The minimum direct gap of AlIn3Sb4 (Cm) as a function of biaxial strain in the (010) plane

Calculations with HSE06, run in VASP, were set up to find the biaxial strain in the (010) plane at which the minimum direct gap of AlIn3Sb4 (Cm) reached 0.745 eV, give or take 0.030 eV. The atomic positions and cells came from an earlier relaxation with r2SCAN. Only a fixed set of settings was available for the simulations: 0, +1, +2 and +3 %.

Starting at +1 %, the calculation returned 0.589 eV. The value was below the target, but one run gave no direction, so the next was made at +3 %, giving 0.240 eV.

Drawing a straight line through the two latest results suggested about +0.1 %. The nearest setting, 0 %, gave 0.745 eV. This matched 0.745 eV closely enough, and the search was complete.